Runs with CHGNet 0.3.0 in the chgnet package are used to find the pressure that brings the mean nearest-neighbour distance of TaRuS4 (P2_1/c) to 2.356 Å, within 0.005 Å. The choice is limited to 0, 5, 10 and 15 GPa, since runs are possible only there.

The first run, at 0 GPa, gives 2.381 Å. The value so far is too high. Since pressure usually brings the atoms closer together, the next setting is 10 GPa, which gives 2.287 Å. A linear estimate from the last two runs puts the target near 2.7 GPa. The closest available setting is 5 GPa, which gives 2.357 Å. That lies close enough to the target of 2.356 Å, and the search stops here.